Searching crystals of space group Imm2 for a wanted minimum optical phonon frequency

This search covers 13 crystals of space group Imm2. The goal is a minimum optical phonon frequency of 33.63 cm⁻¹, within 6.00 cm⁻¹. Candidates are calculated one at a time with PBE in Quantum ESPRESSO. The bulk modulus of each candidate was calculated earlier. The next table gives these values.

| candidate | bulk modulus (GPa) |
|---|---|
| Al3As2P | 72 |
| TaNbBi2 | 108 |
| TaNbSb2 | 131 |
| MgCd2Te2S | 40 |
| Zn3Te2Se | 48 |
| AlGa2P2N | 99 |
| In3SbP2 | 50 |
| AlGaInP3 | 72 |
| TaNbN2 | 325 |
| Nb2AsP | 175 |
| AlGa2As2P | 69 |
| Al2B3PN4 | 227 |
| TaNbP2 | 197 |

Earlier results for crystals of space group Imm2 show a trend. Those with a higher bulk modulus mostly have a higher minimum optical phonon frequency. We use this to choose the next candidate.

First comes Al3As2P. The calculated minimum optical phonon frequency is 96.33 cm⁻¹.

This is too high. So we pick a crystal with a lower bulk modulus: Zn3Te2Se, with 48 GPa. It gives 53.70 cm⁻¹.

Too high. We move to a lower bulk modulus and choose MgCd2Te2S (40 GPa). The result is 33.85 cm⁻¹.

This is the crystal we were looking for. The search stops here.